Using VASP with PBEsol, we looked for the biaxial strain in the (0001) plane at which SiGe9 (R3m) attains a density of 5.16 g/cm³, accepting results within 0.01 g/cm³. Runs are available at -1.5, -1, -0.5 and 0 % and at no other settings.

Our first calculation was done at 0 %. It yields 5.04 g/cm³. The value so far is too low. Since stretching a crystal usually lowers its density, the next run moved to -0.5 %, which gave 5.08 g/cm³. From a straight line through the last pair of results, the target should be reached near -1.50 %. The nearest setting available to us is -1.5 %, and it yields 5.16 g/cm³. The result falls within the tolerance, so this setting is the one we keep.